A target net spin moment per atom among sheets that contain bromine

We search 8 sheets that contain bromine for a net spin moment per atom of 0.149 μB. The tolerance is 0.020 μB. Candidates are calculated one at a time with PBEsol in Quantum ESPRESSO. For each candidate, earlier calculations provide the density of states near the Fermi level. These values are collected below.

| candidate | DOS within 0.2 eV of the Fermi level (states/eV per atom) |
|---|---|
| FeRuBr6 | 1.163 |
| CoPtBr4 | 1.207 |
| CoPdBr4 | 1.410 |
| MgCuBr3Cl | 0.436 |
| Ti2Br3Cl3 | 0.449 |
| CoBr2 | 1.690 |
| MgFeBr3Cl | 0.710 |
| VBrO | 0.792 |

For sheets that contain bromine, density of states near the Fermi level and net spin moment per atom tend to rise together. A higher density of states near the Fermi level mostly means a larger net spin moment per atom. This trend steers the search. First candidate: CoBr2, with a net spin moment per atom of 1.000 μB. We are above the target. We pick a crystal with a lower density of states near the Fermi level. That is MgCuBr3Cl, with 0.436 states/eV per atom, and it gives 0.138 μB. This is the crystal we wanted. No further candidates are needed.